The aim is to find, among 8 crystals of space group P4/mmm, a crystal whose maximum atomic spin moment is 2.83 μB to within 0.04 μB. The maximum atomic spin moment was computed with PBE in CP2K 2026.2, one candidate at a time. Before these calculations, the structures were relaxed with a different method, LDA.

Earlier calculations give the density of states near the Fermi level of every candidate. These values are collected in the table below.

| candidate | DOS within 0.2 eV of the Fermi level (states/eV per atom) |
|---|---|
| Mn2CrGaN | 0.8 |
| La2ScFeO6 | 0.4 |
| Mn6ZnCuN2 | 0.9 |
| TiMnPb2O6 | 0.1 |
| La2ScFeSe6 | 1.0 |
| MnAl2Ni | 0.4 |
| Ba2TiMnO6 | 0.1 |
| Fe2SnPbO6 | 0.4 |

Earlier results for crystals of space group P4/mmm show that those with a higher density of states near the Fermi level mostly have a smaller maximum atomic spin moment. We use this to guide the choice of candidates.

Starting with Mn2CrGaN, we obtain a maximum atomic spin moment of 1.91 μB. This is below the target, so we turned to La2ScFeO6, whose density of states near the Fermi level of 0.4 states/eV per atom is lower. Its result is 2.19 μB. The result falls short of the target, which points to a crystal with a lower density of states near the Fermi level. For TiMnPb2O6, with 0.1 states/eV per atom, the value is 2.79 μB. This crystal therefore meets the requirement, and no further candidates need to be calculated.